We look for the biaxial strain in the (001) plane at which the mean nearest-neighbour distance of MgSc4ZnSe8 (F-43m) reaches 2.588 Å within 0.002 Å, and answer this with MACE-MPA-0 calculations in MACE. The available settings are -3, -2, -1 and 0 %, and no others.

Our first run uses 0 % and returns 2.594 Å. The current result is too high. It is known that stretching a crystal usually moves its atoms apart. The search accordingly steps to -1 %, where the value becomes 2.584 Å. Since -1 % and 0 % are adjacent settings whose results lie on either side of 2.588 Å, and neither lies within the tolerance, the search stops here. It reports -1 % as the closest, with 2.584 Å, and estimates from a straight line that the target corresponds to about -0.6 %.